Matching a set value of formation energy in a screen of crystals that contain molybdenum

The search concerned 10 crystals that contain molybdenum. A formation energy of -0.7880 eV/atom, with a tolerance of 0.0800 eV/atom, was to be found, and the candidates were calculated one at a time at the vdW-DF-cx level with SIESTA. The mean atomic mass, already known for each candidate, is listed in the following table.

```
candidate          mean atomic mass (u)
RuMo2 (I4/mmm)                     97.7
TlMo6Te8 (R-3)                    120.1
TaRhWMo (F-43m)                   140.9
TaMoTeSe3 (P3m1)                  106.9
NbMoSe4 (Cm)                       84.1
W2MoO9 (Cmmm)                      50.6
HfMoN2 (P-6m2)                     75.6
KLaMgMoO6 (F-43m)                  39.4
ReMoS4 (Pm)                        68.4
LiMo6Se8 (R-3)                     81.0
```

Earlier results for crystals that contain molybdenum show that those with a higher mean atomic mass mostly have a higher formation energy. This is used to guide the choice of candidates.

The search was started with TaRhWMo. Its formation energy was found to be -0.0376 eV/atom. The value exceeds the target. Accordingly, TlMo6Te8, whose mean atomic mass is lower at 120.1 u, was calculated next and yielded -0.1737 eV/atom. A result above the target was obtained, so RuMo2 was selected, having a lower mean atomic mass of 97.7 u. The calculation gave 0.1171 eV/atom. For RuMo2, the deviation from the target increased, in contradiction to the rule of thumb. Factors other than the mean atomic mass must contribute, and further candidates were considered. Since the last result was too high, a candidate with a lower mean atomic mass was taken. For ReMoS4 (68.4 u), -0.8344 eV/atom was obtained. This crystal meets the tolerance and is recorded as the result of the search, which required four runs.